## Tuning the density of ZrHf3CN3 (Pmm2) by adjusting the biaxial strain in the (001) plane

This search looks for the biaxial strain in the (001) plane that brings the density of ZrHf3CN3 (Pmm2) to 12.12 g/cm³, with a tolerance of 0.02 g/cm³, using PBE calculations run in CP2K 2026.2. We were able to run the calculations at -3, -2, -1 and 0 %, and at no other settings.

At 0 %, the starting point, the result is 11.78 g/cm³.

Because stretching a crystal usually lowers its density, a result that is too low tells us which side of the range to try next. We therefore choose −1 % and obtain 11.95 g/cm³.

From a straight line through the latest two values, the target falls at roughly −2.0 %. Running the nearest setting, −2 %, gives 12.11 g/cm³.

The result is close enough to the target of 12.12 g/cm³, and the search stops after three runs.